Target for AgSbPCl (Amm2): a lattice parameter b of 3.719 Å, within 0.004 Å. I vary the pressure and calculate each setting with LDA in SIESTA. The settings available to me are 0, 1.5, 3 and 4.5 GPa, and no others.

First run at 0 GPa: 3.772 Å. Pressure usually shortens the lattice parameters. With the current value too high, that points me to 1.5 GPa, and the run there gives 3.749 Å. The linear estimate from the last two runs is about 3.5 GPa. Nearest setting available: 3 GPa. Result: 3.728 Å. The value moved toward the target without reaching it, so I continue to 4.5 GPa and get 3.707 Å. No setting reaches 3.719 Å within the tolerance. The neighbouring settings 3 GPa and 4.5 GPa give results on either side of it, but neither is close enough. The closest is 3 GPa, at 3.728 Å. A straight line between the two results reaches 3.719 Å at about 3.6 GPa.

I list the runs above again in the table, in the order in which they were made.

| pressure (GPa) | b (Å) |
|---|---|
| 0 | 3.772 |
| 1.5 | 3.749 |
| 3 | 3.728 |
| 4.5 | 3.707 |